**Which pressure gives Cu3GeO4 (Cm) the wanted density**

The goal is the pressure at which Cu3GeO4 (Cm) has a density of 6.016 g/cm³, to within 0.050 g/cm³. Runs use rev-vdW-DF2 in VASP. Only the settings 0, 3, 6 and 12 GPa are available for runs.

Starting at 3 GPa, the result is 6.391 g/cm³. The value so far is too high. Since pressure raises the density, the next setting is 0 GPa, which gives 6.051 g/cm³. With this result inside the tolerance, the search is complete.